Finding a target Young's modulus among crystals of space group Cmcm

Among 12 crystals of space group Cmcm, we want one whose Young's modulus is 121.40 GPa, within 8.00 GPa. The Young's modulus is calculated for each candidate in turn, with PET-OMAD-S in UPET.

For each candidate, the mean nearest-neighbour distance from earlier calculations is listed below.

```
candidate,mean nearest-neighbour distance (Å)
InI,3.202
ZrSi2,2.567
K2AuSb,3.087
InBr,2.991
MoO3,1.775
Li2CrO4,1.747
InCl,2.830
NbSi,2.505
K2AuBi,3.116
BaPd,3.033
HfNi,2.611
CaSn,3.059
```

Earlier work on crystals of space group Cmcm gives a useful rule of thumb: larger mean nearest-neighbour distance, mostly lower Young's modulus. That is what steers the next pick.

Our first run is on CaSn, which gives 56.07 GPa. Too low. Next is ZrSi2, whose mean nearest-neighbour distance is smaller at 2.567 Å, and it gives 225.44 GPa. From the last two runs, a linear estimate suggests a mean nearest-neighbour distance near 2.869 Å. InCl is closest among the rest at 2.830 Å, and it comes out at 21.12 GPa. The straight line through the two most recent results hits the target at about 2.701 Å in mean nearest-neighbour distance. Nearest remaining is HfNi, at 2.611 Å, giving 128.51 GPa. This is the crystal we were looking for, so the search stops after four runs.